### Reaching a chosen lattice parameter b in TiSe5 (Cmcm) by adjusting share of Se replaced by Bi

For TiSe5 (Cmcm), we search for the share of Se replaced by Bi that yields a lattice parameter b of 13.699 Å, allowing a deviation of 0.050 Å. Each trial is a calculation with r2SCAN+D3(BJ) in the unnamed code. Runs can be made at 0, 3.33, 5 and 10 %, but not at values in between or beyond these.

The search opens with a run at 5 %, and the result is 13.552 Å. Because the value falls short of the target and one point alone does not reveal the trend, we add a run at 0 %, which yields 13.416 Å. A straight line through the last two runs reaches the target at about 10.4 %. The nearest available setting is 10 %, and there the result is 13.795 Å. Although the target of 13.699 Å lies between the results for 5 % and 10 %, which are neighbours among the available settings, neither result is within the tolerance, so no setting meets the requirement. The nearest is 10 %, giving 13.795 Å. Interpolating linearly between the two suggests that the target would be reached at roughly 8.0 %.